Screening crystals that contain sulfur for a chosen density

Among 11 crystals that contain sulfur, I searched for one with a density within 0.200 g/cm³ of 4.449 g/cm³, calculating the candidates one at a time with PBE in VASP.

The table below gives the known mean atomic mass of every candidate.

| candidate | structure | mean atomic mass (u) |
|---|---|---|
| Li8SeS3 | Pm-3m | 19.22 |
| Pb7Se3S4 | R3m | 129.68 |
| Li3LaCS | P3m1 | 33.97 |
| Li8S3O | Pm-3m | 13.97 |
| Ag3BS3 | R-3c | 61.51 |
| GePbS4 | Cmmm | 68.01 |
| Cu2AuAsSe2S2 | Cmm2 | 77.63 |
| Zn3Cd4S7 | Imm2 | 62.16 |
| NiS | R3m | 45.38 |
| LaYS3 | P3m1 | 64.80 |
| AlInS3 | R32 | 47.60 |

I relied on a trend seen in earlier results for crystals that contain sulfur: where the mean atomic mass is higher, the density is mostly higher as well. I started with Li8S3O, which gives 1.717 g/cm³. The result lies below the target, so the next candidate was LaYS3, with a higher mean atomic mass of 64.80 u. Its result is 4.278 g/cm³. This crystal meets the target of 4.449 g/cm³, and I ended the search here.